**A target volume per atom among crystals that contain tellurium**

We calculate the volume per atom of 11 crystals that contain tellurium one by one with PBE in GPAW until one reaches 33.15 Å³ within 0.50 Å³. We start from the known mean atomic mass of the candidates, listed below.

```
candidate     structure  mean atomic mass (u)
ZnCdHg2Te4        I-42m                   136
TaCuAg2Te2S2       Cmm2                    97
Na2Te          P6_3/mmc                    58
NaMn2InTe4        I-42m                    95
AgSbTeSe           P3m1                   109
Zn3Te2S              Cm                    81
CdHg3Te2SeS          Cm                   135
Li8TeO3           Pm-3m                    19
Cd3HgTe2Se2        P3m1                   119
Ce2TeO2          I4/mmm                    88
TlSbTe2            R-3m                   145
```

The choice follows a trend from earlier results for crystals that contain tellurium: where the mean atomic mass is higher, the volume per atom is mostly larger as well. Our first calculation, for TaCuAg2Te2S2, gives a volume per atom of 28.41 Å³. To bring the result up, we take a crystal with a higher mean atomic mass, namely Cd3HgTe2Se2 at 119 u. Its result is 32.88 Å³. This crystal is the one the search looks for, so it ends here.